Task: among 13 crystals that contain cadmium, find one with an elastic constant C11 of 57.8 GPa, within 2.0 GPa. Method: r2SCAN. Program: VASP. One candidate per run. The candidates and their mean nearest-neighbour distance, as known from earlier calculations, are as follows.

```
candidate           mean nearest-neighbour distance (Å)
MgCd3Se2S2 (R3m)                                  2.563
Cd4TeSe2S (P-42m)                                 2.630
Be2Cd3Se4S (I-4m2)                                2.440
ZrCdCu2Se4 (I-42m)                                2.479
MgCd2Te3 (I-4m2)                                  2.817
ScCdPS (R3m)                                      2.503
GaCdAsSe (R3m)                                    2.502
CdTe (zinc blende)                                2.840
KCdBi (P4/nmm)                                    3.246
MgCd2Te3 (P6_3mc)                                 2.820
Cd3Se2S (I-4m2)                                   2.607
Cd2TeSe (I-42d)                                   2.711
Cd2GeO4 (I-42d)                                   1.896
```

Earlier data on crystals that contain cadmium: mean nearest-neighbour distance and elastic constant C11 mostly move in opposite directions. So a larger mean nearest-neighbour distance points to a lower elastic constant C11. This guides the selection.

The first candidate, MgCd2Te3 (I-4m2), gives 62.3 GPa. The last result is too high, so the search moves to a larger mean nearest-neighbour distance. CdTe (2.840 Å) gives 51.7 GPa. Below the target. Next candidate: MgCd2Te3 (P6_3mc), with a smaller mean nearest-neighbour distance of 2.820 Å. Result: 58.8 GPa. This is the crystal we were looking for. No further candidate is needed.